Our question is simple to state: what biaxial strain in the (001) plane brings the volume per atom of NbWMo2 (P2/m) to 16.77 Å³, to within 0.03 Å³? Calculations with PET-OMat-S in UPET 0.3.1 will tell us. Runs are available at -2, -1, 0, +1 and +2 % and at no other settings.

A first calculation at 0 % yields 16.43 Å³. It helps to recall that stretching a crystal usually gives it more volume. With the value too low, this points us toward +1 %, which gives 16.59 Å³. Drawing a straight line through the last two results, we expect the target near +2.1 %. We run at +2 %, the closest setting we can use, and get 16.77 Å³. This lies within the tolerance, so we are done.

For reference, here are all the runs from this section, in the order they were carried out.

| strain (%) | volume per atom (Å³) |
|---|---|
| 0 | 16.43 |
| 1 | 16.59 |
| 2 | 16.77 |